Finding the thickness of a hydrogen-capped film with (111) faces that gives Ge (diamond) a desired ionisation energy

We want to find the thickness of a hydrogen-capped film with (111) faces at which Ge (diamond) has an ionisation energy of 4.68 eV, to within 0.01 eV, using r2SCAN calculations in VASP 6.6.1. Before these calculations, all structures were relaxed with PBE. Calculations are available only at the following settings: 6.7, 10, 13.3 and 16.6 Å.

We begin at 16.6 Å and obtain 4.56 eV.

The opening run was placed at the edge of the range of settings. Its result fell short of the target, which leaves only the settings on one side to explore. Moving to 13.3 Å gives 4.60 eV.

Since the last step helped but fell short, we take a further step to 6.7 Å, which gives 4.83 eV.

With the target enclosed by the results at 6.7 Å and 13.3 Å, we choose 10 Å between them and obtain 4.68 eV.

This is within the tolerance, so the search ends here after four runs.